Locating the strain along [100] under uniaxial stress at which Mg2Zn2Si4P3N5 (P1) attains a prescribed band gap

For Mg2Zn2Si4P3N5 (P1), the aim is to find the strain along [100] under uniaxial stress at which the band gap comes to 1.552 eV within 0.020 eV. Calculations with PBE, carried out in VASP 6.6.1, settle the matter. It should be kept in mind that the available settings are restricted to -2, -1, 0, +1 and +2 %, and no calculation can be performed between or beyond them.

The first run, at 0 %, gives 1.775 eV. The value so far lies above the target, but one run alone does not reveal the direction in which to move, so a second is made at -1 %, giving 1.671 eV. Drawing a straight line through the last two points, one expects the target near -2.1 %. The run at -2 %, the nearest setting to this, yields 1.560 eV. The value is within the tolerance, so the search stops at this point.

The runs described above are collected in the following table in the order in which they were carried out.

```
strain (%)	band gap (eV)
0	1.775
-1	1.671
-2	1.560
```